The question is which biaxial strain in the (100) plane gives Na2CO3 (C2/m) a volume per atom of 12.366 Å³, with a tolerance of 0.030 Å³. PBE calculations in VASP settle it. The available settings are 0, +1.2, +2.4 and +3.6 %. No other setting can be run.

The search begins at 0 %, with a result of 11.971 Å³. It is known that stretching a crystal usually gives it more volume. Because the current value is too low, the next run used +1.2 % and obtained 12.165 Å³. A linear estimate puts the target at roughly +2.4 %, so the next run is at +2.4 %, the closest setting. It gives 12.369 Å³. This is within the tolerance. The search is complete after three runs.